The task is to find the pressure at which AgCl (rock salt) has a mean nearest-neighbour distance of 2.6143 Å, to within 0.0030 Å. The calculations use LDA in VASP 6.6.1. Only the following settings are available for runs: 0, 2, 4 and 6 GPa.

We begin at 0 GPa and obtain 2.6789 Å. Because pressure usually brings the atoms closer together, a result that is too high points toward 4 GPa. Running at 4 GPa, we obtain 2.6344 Å. If the value changes linearly, the target lies at about 5.8 GPa. So we take 6 GPa, the nearest setting, and find 2.6159 Å. We have reached the target of 2.6143 Å within the tolerance, which ends the search.